An in-plane stress of 0.7 GPa, within 0.1 GPa, is targeted for AgBiTeSe (R3m) by varying the biaxial strain in the (11-20) plane. All runs were made in GPAW with PBEsol. Apart from -2.4, -1.2, +1.2 and +2.4 %, no settings are accessible to the runs.

Starting at +1.2 %, the result is 0.3 GPa. The value so far is too low. Since more stretching needs more tensile stress, the next run uses +2.4 %, which gives 0.6 GPa. With this, the tolerance is satisfied and the search was stopped.